This search covers 13 crystals of space group I-42m. The target band gap is 0.783 eV, within 0.100 eV. Candidates are calculated one after the other with PBE in GPAW 26.7.0. Earlier calculations give the formation energy of each candidate. The table lists them.

```
candidate   formation energy (eV/atom)
ZnIn2Se4                       −0.6047
BaLi2SnSe4                     −1.1835
SrRu2PbO6                      −1.3519
GeSn3O8                        −1.4880
TiAu4S4                        −0.2566
MnCu2SnO4                      −0.8675
LaLuAl2O6                      −3.1857
SrZr2PbO6                      −2.8838
ZrAu4S4                        −0.3262
NaLaSn2O6                      −2.0710
GaCd2CuS4                      −0.6026
Ge7Pb                           0.0838
HfAu4S4                        −0.3009
```

Among crystals of space group I-42m, a higher formation energy mostly goes with a smaller band gap, according to earlier results. We use this to choose the next candidate.

The search starts with Ge7Pb. Result: 0.000 eV.

The result is too low. Next is a crystal with a lower formation energy: GaCd2CuS4, with −0.6026 eV/atom. It gives 0.489 eV.

A straight line through the last two results puts the target at a formation energy of about −1.0153 eV/atom. Of the candidates left, MnCu2SnO4 comes nearest with −0.8675 eV/atom, and it gives 0.000 eV.

This step went away from the target, although the rule of thumb said otherwise. So the formation energy does not explain everything. MnCu2SnO4 is set aside, and the search continues. Since the last result is too low, GeSn3O8 is chosen next for its lower formation energy of −1.4880 eV/atom. The calculation gives 0.730 eV.

This is the crystal we were looking for. No further candidate is needed.